The question is which of 12 crystals of space group R3m that contain platinum has a maximum zone-centre phonon frequency without LO shift of 270.20 cm⁻¹, within 9.00 cm⁻¹. The maximum zone-centre phonon frequency without LO shift is calculated with PET-OMat-S in UPET, one candidate at a time. Known values of mean atomic mass for the candidates are as follows.

```
candidate,mean atomic mass (u)
LiIn3Pt2,124
CrCd2FePt2,120
Fe3Ni3Pt,77
AlCu3Pt,83
CoNiPtSi3,66
MgPtAs2,92
Co2Pt2SnSb,125
Ni2PdPt,105
Pt4Si3Ge,117
Zn2AuPtGe2,111
AgPdPt4Sn2,154
CoNiPdPtSi8,54
```

Earlier results for crystals of space group R3m that contain platinum show that those with a higher mean atomic mass mostly have a lower maximum zone-centre phonon frequency without LO shift, and this guides the choice of candidates.

First, CrCd2FePt2 is calculated, giving a maximum zone-centre phonon frequency without LO shift of 189.68 cm⁻¹. A value that is too low calls for a lower mean atomic mass, so MgPtAs2, whose mean atomic mass is 92 u, is calculated next, giving 281.33 cm⁻¹. A straight line through the last two results puts the target at a mean atomic mass of about 95 u. Of the remaining candidates, Ni2PdPt comes nearest with 105 u and gives 273.22 cm⁻¹. This crystal is the one sought, which ends the search after three runs.